We search 9 crystals that contain tungsten for a mean nearest-neighbour distance of 2.147 Å, within 0.030 Å. One candidate is calculated at a time, with PBEsol in VASP 6.6.1. The table lists the mean atomic mass of each candidate. These values are already known.

| candidate | mean atomic mass (u) |
|---|---|
| Ta2WN3 (P-6) | 97.96 |
| Ta3WMo3 (R3m) | 144.93 |
| Hf4WC5 (R-3m) | 95.79 |
| W4Mo (C2/m) | 166.26 |
| TaWN2 (P3m1) | 98.20 |
| NiW (Pmma) | 121.27 |
| Cu2Ir2W3Mo (Pm) | 144.88 |
| WS3 (ReO3 type) | 70.00 |
| ReWO6 (Cmmm) | 58.26 |

For crystals that contain tungsten, earlier results link the two properties. Those with a higher mean atomic mass mostly have a larger mean nearest-neighbour distance. The next candidate is chosen on this basis.

1. Candidate 1 is Ta3WMo3, with a result of 2.725 Å.
2. Too high. We pick a candidate with a lower mean atomic mass, WS3 (70.00 u). The result is 2.319 Å.
3. Above the target, so we move to a lower mean atomic mass. ReWO6 has 58.26 u and gives 1.888 Å.

The search ends without a match. Based on the results so far and the search rule, the wanted crystal should have a mean atomic mass between 58.26 u and 70.00 u. No untried candidate has a mean atomic mass in that range. The closest result was for WS3, with 2.319 Å.